Using PET-OMat-S in UPET, we search for the pressure at which the lattice parameter c of Ti3SbO2 (P-3m1) equals 8.9918 Å to within 0.0060 Å. Here the choice is limited: a run can be performed at 0, 3, 6, 9 and 12 GPa, and at no other setting.

Starting at 0 GPa, we obtain 9.1020 Å. So far the result is too high. Physics tells us that pressure usually shortens the lattice parameters, and following that hint we move to 6 GPa, where the value comes out at 9.0035 Å. The last step went in the right direction but not far enough, so we move further on, to 9 GPa. It gives 8.9718 Å. The target of 8.9918 Å falls between the results for 6 GPa and 9 GPa, two adjacent settings, and neither is close enough to count. We therefore report the closer one, 6 GPa, with 9.0035 Å, and note that a linear estimate puts the target at about 7.1 GPa.

For reference, the runs discussed above are gathered in the following table in the order in which they were made.

```
pressure (GPa)   c (Å)
0               9.1020
6               9.0035
9               8.9718
```